**Finding the share of Ba replaced by Sr that gives BaSnO3 (cubic perovskite) the wanted lattice parameter a**

I want to know at which share of Ba replaced by Sr the lattice parameter a of BaSnO3 (cubic perovskite) comes to 4.1274 Å, within 0.0030 Å. To find out, I run rigid-ion Morse calculations in LAMMPS. The settings at which I am able to carry out runs are 0, 25, 75 and 100 %.

I start with a run at 75 % and obtain 4.0823 Å.

The value is too low. With only one run I cannot tell in which direction to move, so I try 25 % next and obtain 4.1111 Å.

I am moving the right way but have not arrived yet. The next run, at 0 %, gives 4.1253 Å.

This result lies within the tolerance of the target value, so no further run is needed.